We want to know at what biaxial strain in the (010) plane the strain normal to the plane of CoNiSiGe (Pmm2) comes to 1.700 %, give or take 0.300 %. To find out, we run PBEsol in VASP. Runs can only be done at the following settings: -2.4, -1.2, +1.2 and +2.4 %.

Starting at +1.2 %, we obtain -1.697 %. We know that a crystal that is stretched in a plane usually gets thinner across it. With the current value too low, that points towards -1.2 %, and the run there gives 1.498 %. The result lies within the tolerance, which completes the search.